## How the pressure can be chosen to give Sn2TeS3 (C2) a set density

The question for Sn2TeS3 (C2) is this: at which pressure does its density come to 4.40 g/cm³, within 0.02 g/cm³? Calculations with r2SCAN in VASP 6.6.1 will tell us. The calculations, however, can be carried out only at 0, 0.5, 1 and 1.5 GPa, so any answer has to come from among these settings.

The first run, at 0 GPa, gives 3.96 g/cm³. We know that pressure raises the density. With the current value too low, this points us toward 0.5 GPa, and the run there gives 4.12 g/cm³.

Fitting a straight line to the last two points, we expect the target at about 1.38 GPa, so the next run is at 1.5 GPa, the nearest available setting. It yields 4.39 g/cm³. The result therefore lies close enough to the target of 4.40 g/cm³, and we stop after three runs.